Which strain along [100] under uniaxial stress gives Si3Ge3Sn2 (Cm) the mean nearest-neighbour distance we want?

Using PET-MAD-S 1.6 in UPET, I look for the strain along [100] under uniaxial stress at which the mean nearest-neighbour distance of Si3Ge3Sn2 (Cm) equals 2.454 Å, within 0.001 Å. Keep in mind that the calculations cover just -2.4, -1.2, 0, +1.2 and +2.4 %. Values in between were not computed.

At 0 %, the first result is 2.446 Å.

With the value too low, I look at what we know: stretching a crystal usually moves its atoms apart. This points me to +2.4 %, and that run gives 2.460 Å.

A straight line through the last two runs reaches the target at about +1.4 %. The nearest setting available is +1.2 %, and it gives 2.454 Å.

The result lies within the tolerance, so I am done after three runs.